## Control of the density of Ba2CuO3 (Immm) by biaxial strain in the (001) plane

We sought the biaxial strain in the (001) plane at which the density of Ba2CuO3 (Immm) reaches 6.383 g/cm³, within 0.010 g/cm³, using PBEsol calculations in Quantum ESPRESSO. Only the settings 0, +1.2, +2.4 and +3.6 % can be computed.

We started at +3.6 % and obtained 6.099 g/cm³. So far the result is too low. It is known that stretching a crystal usually lowers its density. The search therefore moves to +2.4 %. There the value is 6.195 g/cm³. A straight line through the last two runs reaches the target at about +0.1 %. The nearest available setting is 0 %, which gave 6.389 g/cm³. This meets the tolerance. In total, the search required three runs.